**Searching antimony-doped crystals for a chosen maximum gap near the Fermi level**

Here is our question. Which of 15 antimony-doped crystals has a maximum gap near the Fermi level of 1.904 eV, within 0.100 eV? We calculate the maximum gap near the Fermi level for one candidate at a time, using PBEsol in VASP.

For each candidate, the distance to the site's neighbours has been calculated before. These values are collected below.

| candidate | crystal structure | defect | mean distance to neighbours (Å) |
|---|---|---|---|
| ZrTi2Pb3O9 | P4mm | Sb-doped, cell of 30 atoms | 2.1939 |
| Pt3Se5S | – | Sb-doped, sheet, cell of 36 atoms | 2.6477 |
| CdPb3Te4 | R-3m | Sb-doped, cell of 32 atoms | 3.0790 |
| Zn2CdTeS2 | P3m1 | Sb-doped, cell of 36 atoms | 2.6239 |
| ZrMn2SnO6 | R3 | Sb-doped, cell of 40 atoms | 2.1714 |
| Si2GeN4 | P2_1/m | Sb-doped, cell of 28 atoms | 2.0317 |
| MgCd5TeSe5 | Cm | Sb-doped, cell of 36 atoms | 2.8530 |
| HfSiGeSnO8 | Imm2 | Sb-doped, cell of 48 atoms | 2.0757 |
| ZnTe | zinc blende | Sb-doped, cell of 32 atoms | 2.5636 |
| MgTiO3 | R3c | Sb-doped, cell of 40 atoms | 2.0213 |
| ZnHgS2 | R3m | Sb-doped, cell of 28 atoms | 2.6636 |
| Mg2SiSnN4 | I-4 | Sb-doped, cell of 32 atoms | 2.3205 |
| Na2GeO3 | Cmc2_1 | Sb-doped, cell of 36 atoms | 1.9912 |
| ZnGa2O4 | spinel | Sb-doped, cell of 28 atoms | 2.1534 |
| SiO2 | P6_322 | Sb-doped, cell of 36 atoms | 1.9800 |

The distance to the site's neighbours is a good guide here. For antimony-doped crystals, earlier results show that a larger distance to the site's neighbours mostly means a smaller maximum gap near the Fermi level. We choose candidates with this in mind.

The first candidate is Sb-doped HfSiGeSnO8. Its maximum gap near the Fermi level comes out as 1.465 eV. The result is below what we want. We turn to Sb-doped SiO2, which has a smaller distance to the site's neighbours of 1.9800 Å. Its calculation gives 3.255 eV. By a straight line through the last two points, the target lies near 2.0522 Å in distance to the site's neighbours. Sb-doped Si2GeN4 (2.0317 Å) is nearest and gives 1.855 eV. So this crystal matches the target of 1.904 eV. We can stop the search now.